You vary the share of Al replaced by B for AlN (wurtzite) until its lattice parameter c comes to 4.62 Å within 0.04 Å. The calculations run in UPET with PET-OMAD-S. You can run the calculation only at 0, 25, 50, 75 and 100 %.

At 100 %, the first calculation yields 4.20 Å.

The first value is too low, and the setting behind it already lies at the edge of the range. The remaining candidates all lie on one side, and 50 % comes next. It yields 4.62 Å.

The value is within the tolerance, and the search ends after two runs.